## Finding the biaxial strain in the (001) plane that gives Si4GeSn (Imm2) a chosen mean nearest-neighbour distance

This section looks for the biaxial strain in the (001) plane at which Si4GeSn (Imm2) has a mean nearest-neighbour distance of 2.4282 Å. A deviation of 0.0010 Å is allowed. The calculations use PET-MAD-S 1.6 in UPET. Results can be computed for 0, +0.5, +1 and +1.5 %, but not for any other setting.

The search begins at 0 %. Here the result is 2.4252 Å. So far the result is too low. Since stretching a crystal usually moves its atoms apart, the next setting should be +0.5 %. The run with +0.5 % gives 2.4300 Å. Between 0 % and +0.5 % there is no further setting. The target of 2.4282 Å lies between their two results. Still, both are outside the tolerance. Of the two, +0.5 % comes closest with 2.4300 Å. A linear estimate gives about +0.31 % for the target.